### Finding the share of Cd replaced by Mg that gives CdS (zinc blende) a chosen band gap

We want the share of Cd replaced by Mg at which CdS (zinc blende) has a band gap of 3.016 eV, give or take 0.100 eV, and find it with rVV10 in VASP 6.6.1. Structures were not relaxed in these runs but taken from a prior relaxation with HSE06. Only the settings 0, 16.7, 66.7, 83.3 and 100 % are available for runs.

A first calculation at 66.7 % yields 2.342 eV. That is too low, and a single run does not show which way to go, so a second run is made at 100 %. It gives 3.287 eV.

The linear estimate based on the last two results is about 90 %, so the next run is at 83.3 %, the nearest available setting. It gives 2.731 eV. Between the neighbouring settings 83.3 % and 100 % the result crosses 3.016 eV, but neither run is within the tolerance, so no available setting will do. The closest result is 3.287 eV, from 100 %. A linear estimate places the target at about 92 %.

The table below lists every run described above, in the order they were carried out.

| share replaced (%) | band gap (eV) |
|---|---|
| 66.7 | 2.342 |
| 100 | 3.287 |
| 83.3 | 2.731 |